## On the dependence of the transverse speed of sound of Cd4TeSe2S (Pmm2) on share of Cd replaced by Zn

For Cd4TeSe2S (Pmm2), we seek the share of Cd replaced by Zn that brings the transverse speed of sound to 1.817 km/s, allowing a deviation of 0.030 km/s. The values come from UPET calculations with PET-MAD-S 1.6. Calculations are available at 25, 50, 75 and 100 % and at no other settings.

At 100 %, the starting point, the result is 2.384 km/s. The first run was placed at one end of the range of settings, and its result came out too high. Only settings on one side are left to try, so the search moves to 50 %, which gives 1.992 km/s. According to a straight line through the two most recent results, the target lies at about 28 %. Since the nearest setting available is 25 %, the next run is made there and gives 1.830 km/s. With this result inside the tolerance, the search stops here, having taken three runs.